Which biaxial strain in the (001) plane brings the minimum direct gap of AlGaInN3 (Cm) to 2.282 eV, within 0.010 eV? Calculations with HSE06@PBE, carried out in GPAW, settle this. The structures used here come from an earlier relaxation with PBEsol. Only the settings -1.5, 0, +1.5 and +3 % can be computed.

Starting at 0 %, we obtain 2.347 eV. With the value above the target, a probe at +3 % follows. It returns 2.156 eV.

By a linear estimate, the target lies at about +1.0 %. The closest setting we can use is +1.5 %, which gives 2.280 eV. This value is close enough to the target of 2.282 eV. No further run is needed.